# Matching a required density within a set of crystals of three elements

This search looked for a crystal among 9 crystals of three elements whose density was 4.68 g/cm³ to within 0.20 g/cm³. Each candidate was calculated separately with PBEsol in GPAW 26.7.0. Each candidate is listed below with its mean atomic mass, which was known before the search.

```json
[
  {"candidate": "Ga2CS (P3m1)", "mean atomic mass (u)": 46},
  {"candidate": "Rb4HgP2 (R-3m)", "mean atomic mass (u)": 86},
  {"candidate": "Co2NiAg (Pmm2)", "mean atomic mass (u)": 71},
  {"candidate": "BaFe2P2 (I4/mmm)", "mean atomic mass (u)": 62},
  {"candidate": "TaVSe5 (Pm)", "mean atomic mass (u)": 90},
  {"candidate": "ZrVW (Imma)", "mean atomic mass (u)": 109},
  {"candidate": "ZrSi2Ge3 (I-4m2)", "mean atomic mass (u)": 61},
  {"candidate": "Ge4SeS7 (R3m)", "mean atomic mass (u)": 49},
  {"candidate": "TiSnH6 (Fm-3m)", "mean atomic mass (u)": 22}
]
```

Among crystals of three elements, a higher mean atomic mass had mostly gone with a higher density in earlier results, and the choice was guided by this. The first candidate was TiSnH6, with a density of 2.74 g/cm³. Being too low, the value called for a crystal with a higher mean atomic mass. Ga2CS, at 46 u, was chosen and gave 4.69 g/cm³. This crystal was within the tolerance of the target, and the search ended after two runs.